We search 12 crystals that contain platinum for one with a maximum zone-centre phonon frequency without LO shift of 241.5 cm⁻¹ to within 7.0 cm⁻¹. Candidates are calculated one after another using PET-OMat-S in UPET. For each candidate, the mean nearest-neighbour distance from earlier calculations is given in the table below.

| candidate | structure | mean nearest-neighbour distance (Å) |
|---|---|---|
| Hf4CdPt | C2/m | 2.9421 |
| Fe2NiPt | C2/m | 2.5591 |
| Ti2Pt2SeS7 | Cm | 2.3671 |
| Co3Pt | Cu3Au type | 2.5820 |
| V6PtSi | Pm-3 | 2.4215 |
| PtIr7 | Fmm2 | 2.7263 |
| Ta8Pt | I4/mmm | 2.8474 |
| Ni3Pt3Sn2 | P-4m2 | 2.7285 |
| Al3Ni3CuPt | P4mm | 2.4997 |
| AlAgPtRu | F-43m | 2.6997 |
| NiPt2RuGe4 | Pm | 2.4763 |
| FeCo2Pt | C2/m | 2.4918 |

Earlier results for crystals that contain platinum show that those with a larger mean nearest-neighbour distance mostly have a lower maximum zone-centre phonon frequency without LO shift. This tendency guides the choice among the candidates.

The first candidate is FeCo2Pt, with a maximum zone-centre phonon frequency without LO shift of 263.7 cm⁻¹. This is too high, so a crystal with a larger mean nearest-neighbour distance comes next: Co3Pt, whose mean nearest-neighbour distance is 2.5820 Å. It gives 215.4 cm⁻¹. A linear estimate from the last two results places the target near a mean nearest-neighbour distance of 2.5333 Å. The closest remaining candidate is Fe2NiPt (2.5591 Å), which yields 248.5 cm⁻¹. No further crystals need to be examined, since this one meets the target within the tolerance.